Using SevenNet-l3i5 in SevenNet, we look for the thickness of a film with (11-20) faces that brings the mean nearest-neighbour distance of Cs2PtI3Cl3 (R3m) to 2.735 Å, within 0.002 Å. The runs are restricted to 4, 8, 12.1 and 16.1 Å. No other settings can be used.

The first run, at 16.1 Å, gives 2.755 Å.
With the first run at the end of the available range and its result too high, the search can only move one way. Next is 8 Å, which gives 2.736 Å.
This meets the target of 2.735 Å within the tolerance, so no further runs are needed.